How the biaxial strain in the (001) plane sets the band gap of GaBAs2 (P-4m2)

The question here is at which biaxial strain in the (001) plane the band gap of GaBAs2 (P-4m2) comes to 0.588 eV, to within 0.010 eV. Calculations with LDA (VWN) in FLEUR are used to find it. The crystal structures were not relaxed with the same method. That step had already been done with r2SCAN. For this question, results are available only for -1.2, 0, +1.2 and +2.4 %.

The first run, at 0 %, gives 0.401 eV. The result falls short of the target, and we do not yet know which way to go. So we try +2.4 %, where the value is 0.592 eV. So +2.4 % is the answer, with a value of 0.592 eV. We needed two runs to reach it.